For H5C9SClO (P-1), the pressure required to bring the lattice parameter c to 11.070 Å, within 0.020 Å, was established by a series of HSE06+D3 calculations with VASP. Runs can be performed only at the settings 0, 0.5, 1 and 2 GPa, and no intermediate values are accessible.

The first calculation, performed at 0 GPa, yielded 11.281 Å. The value obtained so far was too high. Since pressure usually shortens the lattice parameters, the search moved to 1 GPa, which gave 11.107 Å. Since the previous change was insufficient though correct in direction, the next run was made further on, at 2 GPa, yielding 11.003 Å. The search ends without a suitable setting. The target of 11.070 Å lies between the results for the neighbouring settings 1 GPa and 2 GPa, but neither of them is within the tolerance. The closest result, 11.107 Å, is obtained with 1 GPa. Linear interpolation between the two results places the target at approximately 1.36 GPa.